The target is a Fermi velocity of 8.81 ×10⁵ m/s for Ir (fcc), with a tolerance of 0.01 ×10⁵ m/s. The shear strain between [110] and [001] is varied between runs, each calculated with SCAN in VASP. At settings other than 0, +1.5, +3 and +4.5 %, no runs could be done.

The first run, at 0 %, gives 9.02 ×10⁵ m/s. Since the search began at an end of the range and the result there is too high, only one side of the range is left to examine. The calculation at +1.5 % gives 8.98 ×10⁵ m/s. Since the result moved toward the target without reaching it, the next run is made further on, at +3 %. It yields 8.90 ×10⁵ m/s. A straight line through the last two runs reaches the target at about +4.7 %. The nearest available setting is +4.5 %, which gives 8.81 ×10⁵ m/s. This result is close enough to the target of 8.81 ×10⁵ m/s, so the search stops here, after four runs in total.